Which of these 15 crystals that contain nitrogen comes to a mean nearest-neighbour distance of 1.715 Å within 0.020 Å? Candidates are taken one at a time, with MACE-MPA-0 calculations in MACE. The mean atomic mass of every candidate is already known and is listed below.

```
candidate  structure  mean atomic mass (u)
Sc5InN6        P-3m1                 35.30
Y2Al3N5         R-3m                 32.88
Zr2CN          P-3m1                 52.12
B6As2PN3        P31m                 23.97
HfTiCrN3        Imm2                 53.40
YGa2N3          Cmcm                 45.06
Li2Pd3SN8       R-3m                 34.09
B6AsP2N3          Cm                 20.31
Ti2N2O        I4/mmm                 27.95
ZrTiMo4N6       P3m1                 50.58
Zn2InPN4         I-4                 41.57
LuZrNO2         Pmma                 62.44
HfMoN2           P-6                 75.61
Zr5HfN6        P-6m2                 59.89
AlInSbN          R3m                 69.39
```

Among crystals that contain nitrogen, a higher mean atomic mass has mostly gone with a larger mean nearest-neighbour distance in earlier results. The search uses this as a guide.

Starting with Zr5HfN6: 2.294 Å. As the result is above the target, the next candidate should have a lower mean atomic mass. B6AsP2N3, at 20.31 u, comes out at 1.709 Å. This is within tolerance, so the answer is B6AsP2N3, with 1.709 Å against a target of 1.715 Å. In all, two runs were needed.